A screen of crystals of space group Cmcm that contain nitrogen by density

Which of 12 crystals of space group Cmcm that contain nitrogen had a density of 11.70 g/cm³, within 0.20 g/cm³? The density was calculated for one candidate at a time with PBEsol in the unnamed code. Before the search, the mean atomic mass was on hand for all candidates:

| candidate | mean atomic mass (u) |
|---|---|
| Hf3N2O3 | 76.4 |
| HfTi2AlN | 63.0 |
| Zr3AlN | 62.9 |
| Ti3N2O3 | 27.5 |
| AgC2N3 | 29.0 |
| V3GeN | 47.9 |
| TiNb2N3 | 45.9 |
| Ca2AuN | 72.8 |
| Ca2InN | 52.2 |
| Hf3AlN | 115.3 |
| Zr3N2O3 | 43.7 |
| Zr2HfAlN | 80.4 |

Previous calculations on crystals of space group Cmcm that contain nitrogen had shown a tendency for the density to be higher when the mean atomic mass was higher. That tendency guided which candidate came next.

The first candidate was Hf3N2O3, with a density of 9.19 g/cm³.

The value was too low, pointing to a higher mean atomic mass. The next candidate, Hf3AlN with 115.3 u, gave 11.71 g/cm³.

This crystal met the target, and the search ended there.